Setting the maximum atomic spin moment of Mn2SiGe (P2_1) by means of biaxial strain in the (001) plane

At which biaxial strain in the (001) plane does the maximum atomic spin moment of Mn2SiGe (P2_1) come to 1.111 μB, within 0.004 μB? The search answers this with PBEsol calculations in the unnamed plane-wave code. Calculations are available only at -1.6, -0.8, 0, +0.8 and +1.6 %.

Run 1 is at -1.6 % and gives 1.044 μB. The first run used an extreme setting. Its value was too low. Only settings on one side remain. The next run uses -0.8 %. It gives 1.072 μB.

A straight line through the last two runs reaches the target at about +0.31 %. The nearest available setting is 0 %. It gives 1.092 μB. A linear estimate gives about +0.76 %. The run is made at +0.8 %, as close as the settings allow. The result is 1.109 μB. This is within the tolerance. The search ends here.